Searching over the share of Cl replaced by Br for a wanted mean nearest-neighbour distance in KCl (CsCl type)

We look for the share of Cl replaced by Br that brings the mean nearest-neighbour distance of KCl (CsCl type) to 3.33 Å (tolerance 0.01 Å), calculating with PBEsol in VASP 6.6.1. Keep in mind that runs are restricted to 0, 25, 50, 75 and 100 %.

A first run at 0 % comes out at 3.24 Å. Too low on the first run, at the edge of the range. Only one direction is left to search. With 50 %, the result is 3.33 Å. That is within the tolerance, so the search stops here.